Among 13 crystals that contain germanium, we looked for a crystal whose band gap came to 5.4 eV, to within 0.2 eV, running MGGAC in VASP for one candidate at a time. We did not relax the structures in these runs. That had been done beforehand with HSE06.

This was the mean atomic mass we already knew for each candidate:

<table>
<tr><th>candidate</th><th>mean atomic mass (u)</th></tr>
<tr><td>Sc2Ge2O7 (C2/m)</td><td>31.6</td></tr>
<tr><td>Ge2Bi2S5 (Cm)</td><td>80.4</td></tr>
<tr><td>Zn4SiGeO8 (I-4)</td><td>35.0</td></tr>
<tr><td>Ge2Bi2Se5 (Cm)</td><td>106.5</td></tr>
<tr><td>MgGe2SeS2 (I4/mmm)</td><td>52.1</td></tr>
<tr><td>SrGe2PbO6 (Fm-3m)</td><td>53.6</td></tr>
<tr><td>Ag2HgGeSe2S2 (Fmm2)</td><td>88.9</td></tr>
<tr><td>Sc2GeSnO7 (Cm)</td><td>35.7</td></tr>
<tr><td>SiGe (zinc blende)</td><td>50.4</td></tr>
<tr><td>CdAg2GeSe2S2 (Fmm2)</td><td>77.9</td></tr>
<tr><td>GeS2 (I-42d)</td><td>45.6</td></tr>
<tr><td>ZnGeO3 (R-3)</td><td>37.2</td></tr>
<tr><td>CdGeP2 (I-42d)</td><td>61.7</td></tr>
</table>

We relied on a trend from earlier results for crystals that contain germanium: a higher mean atomic mass mostly came with a smaller band gap.

The search began with Ge2Bi2Se5, at 0.8 eV.

Since the result was below the target, we moved to a lower mean atomic mass and took GeS2 (45.6 u), which gave 3.7 eV.

It was too low, so we went for a crystal with a lower mean atomic mass. That was Sc2Ge2O7, at 31.6 u, and it came out at 5.5 eV.

So this crystal was the one, and the search ended.